Search over biaxial strain in the (0001) plane for La5Pb3 (P6_3/mcm). Goal: density of states near the Fermi level = 1.125 states/eV per atom within 0.010 states/eV per atom. Runs: PBE, SIESTA. Runs are available only at -1.2, 0, +1.2 and +2.4 %.

Run 1, at 0 %: 1.105 states/eV per atom.

To see which way to go from a value that is too low, run at +2.4 %. It gives 1.209 states/eV per atom.

The results at 0 % and +2.4 % enclose the target, so +1.2 % is next. Result: 1.157 states/eV per atom.

Between 0 % and +1.2 %, which are neighbours among the available settings, the result passes 1.125 states/eV per atom, but neither run is within tolerance. Best available: 0 %, 1.105 states/eV per atom. Estimated crossing by linear interpolation: about +0.5 %.